Selecting a crystal by minimum direct gap among crystals that contain silicon

Among 9 crystals that contain silicon, a crystal with a minimum direct gap of 1.411 eV, within 0.200 eV, is sought. Each minimum direct gap comes from an HSE06 calculation in VASP, done one candidate after another. Structures used here come from an earlier relaxation with PBEsol. For every candidate, the mean atomic mass is known in advance:

| candidate | mean atomic mass (u) |
|---|---|
| ZrSiGe2O8 (P3m1) | 32.7 |
| HfSi4GeO12 (C2) | 30.9 |
| Hf2TiSiO8 (Cmm2) | 46.7 |
| Ti2SiO6 (C222) | 24.4 |
| SiC (zinc blende) | 20.0 |
| TiSi3O8 (C222) | 21.7 |
| Si5PbN8 (F-43m) | 32.8 |
| SiSn (R3m) | 73.4 |
| GeSiC2 (P-4m2) | 31.2 |

Among crystals that contain silicon, a higher mean atomic mass has mostly gone with a smaller minimum direct gap in earlier results. The search uses this as a guide.

Starting with HfSi4GeO12, the minimum direct gap comes out as 6.585 eV.

SiSn follows, as its mean atomic mass of 73.4 u is higher and the last result was too high. The result is 1.053 eV.

Too low. Next comes Hf2TiSiO8, whose mean atomic mass is lower at 46.7 u, and it gives 3.744 eV.

After three runs, no crystal matching the target of 1.411 eV was found. The results and the search rule place the required mean atomic mass between 46.7 u and 73.4 u. No remaining candidate lies in this interval. Closest so far: SiSn, with 1.053 eV.